How to find the biaxial strain in the (001) plane that gives AlInAs2 (P-4m2) a wanted mean nearest-neighbour distance

Here we search for the biaxial strain in the (001) plane that gives AlInAs2 (P-4m2) a mean nearest-neighbour distance of 2.539 Å, with a tolerance of 0.001 Å, by running SevenNet-l3i5 calculations in SevenNet. Runs are available at -1, 0, +1 and +2 % and at no other settings.

Our starting point is 0 %, which gives 2.547 Å. A value that is too high can be corrected with some basic physics: stretching a crystal usually moves its atoms apart. So we move to -1 %. This gives 2.539 Å. This lies within the tolerance, so we are done.